The task is set for Al5GaN6 (P31m). At which biaxial strain in the (0001) plane does its minimum direct gap come to 3.722 eV, within 0.020 eV? Calculations with PBEsol in VASP are used to answer this. The runs are limited to -0.8, 0, +0.8 and +1.6 %.

The search is started at +0.8 %. The result is 3.562 eV. This is too low. From one run, the direction is not known. So a second run is made at +1.6 %. It gives 3.409 eV.

A straight line through the last two runs reaches the target at about −0.04 %. The nearest available setting is 0 %. It gives 3.716 eV. With this, the tolerance is met after three runs. No further runs are made.